Let us find the biaxial strain in its plane at which CrBr3 (single layer) reaches an ionisation energy of 7.62 eV, to within 0.01 eV. We try settings one at a time, calculating each with Quantum ESPRESSO 7.5 at the HSE06 level. Keep in mind that the geometries come from an earlier relaxation with PBE. Keep in mind that results can be obtained for 0, +0.5, +1 and +1.5 % only, so those are the settings we can check.

As a starting point we take 0 %, which gives 7.56 eV.

We began at one end of the range and got a value below the target. The search can only continue in one direction now. Trying +1 % gives 7.62 eV. That is within the tolerance of the target, so no further runs are needed.